**Which number of layers brings GaSe (P-6m2) to the target minimum direct gap?**

At which number of layers does the minimum direct gap of GaSe (P-6m2) come to 2.0 eV, within 0.1 eV? We answer this with r2SCAN+D3(BJ) calculations in GPAW. Before these calculations, all structures were relaxed with PBE+D3(BJ). We can only run the calculation at 1, 2, 3 and 4 layers.

The starting point is 3 layers, with a result of 1.7 eV. We are below the target but do not yet know which way to go, so we also run at 2 layers. That gives 2.0 eV. This is close enough to the target of 2.0 eV, and the search ends after two runs.